# Finding the strain along [1-100] under uniaxial stress that gives BN (P6_3/mmc) a chosen mean nearest-neighbour distance

This search looks for the strain along [1-100] under uniaxial stress that gives BN (P6_3/mmc) a mean nearest-neighbour distance of 1.4668 Å ± 0.0008 Å. The runs are made with vdW-DF-cx in SIESTA. Results can be obtained at -1, 0, +1 and +2 % only.

The first run, at 0 %, gives 1.4602 Å.

So far the value is too low. It is known that stretching a crystal usually moves its atoms apart. This points to +1 % as the next setting. The result is 1.4633 Å.

A linear estimate from the last two runs puts the target at about +2.1 %. The closest setting on offer is +2 %. It gives 1.4664 Å.

This is within the tolerance of the target. The search ends with three runs in total.